I sought, among 9 crystals that contain silicon, a crystal with a volume per atom of 21.703 Å³ within 0.400 Å³. The volume per atom was computed with PET-OMAD-S in UPET 0.3.1, one candidate at a time. The candidates and their known mean atomic masses are as follows.

\begin{tabular}{lr}
\hline
candidate & mean atomic mass (u) \\
\hline
Si4GeC (P-1) & 32.8 \\
WMoSi2Ge2 (Cmmm) & 80.2 \\
MgZr3Si4 (Imm2) & 51.3 \\
Si3GeSnC3 (Pm) & 39.0 \\
Si3Ge7 (R3m) & 59.3 \\
GeSiC2 (C2/m) & 31.2 \\
Mg2SiO4 (Imma) & 20.1 \\
Si2GeSn2 (Imm2) & 73.2 \\
ZnHgSiSe2S2 (P-4) & 73.7 \\
\hline
\end{tabular}

For crystals that contain silicon, previous results indicate that the volume per atom is mostly larger when the mean atomic mass is higher. This tells me which candidate to take next. I began with Mg2SiO4, for which the volume per atom comes out as 9.688 Å³. This is too low, so I turned to a crystal with a higher mean atomic mass: ZnHgSiSe2S2, whose mean atomic mass is 73.7 u. It gives 22.595 Å³. A linear estimate from the last two results places the target near a mean atomic mass of 70.0 u. The closest remaining candidate is Si2GeSn2 (73.2 u), which gives 25.834 Å³. With Si2GeSn2 the value went the wrong way, against the expected tendency. Clearly the mean atomic mass does not settle the matter alone, and the search goes on. As the value is too high, I went on to Si3Ge7, whose mean atomic mass of 59.3 u is lower. The calculation gives 21.814 Å³. This crystal is the one sought, and four runs were enough to find it.